The aim of this part was to find the strain along [0001] under uniaxial stress at which the volume per atom of SiO2 (P6_3/mmc) reached 17.449 Å³, within 0.009 Å³. To answer this, calculations were run with PBEsol in GPAW. Calculations could be done only for the settings -0.8, 0, +0.8 and +1.6 %, and no values between or beyond these were available.

I started at 0 %, which gave 17.392 Å³. At this point the value was too low. From physics, stretching a crystal usually gives it more volume. Following this, +1.6 % was run next and gave 17.516 Å³. The last two runs, joined by a straight line, pointed to about +0.74 %. Since the nearest available setting was +0.8 %, the run was made there. It gave 17.454 Å³. This result was close enough to the target of 17.449 Å³, and the search was stopped after three runs.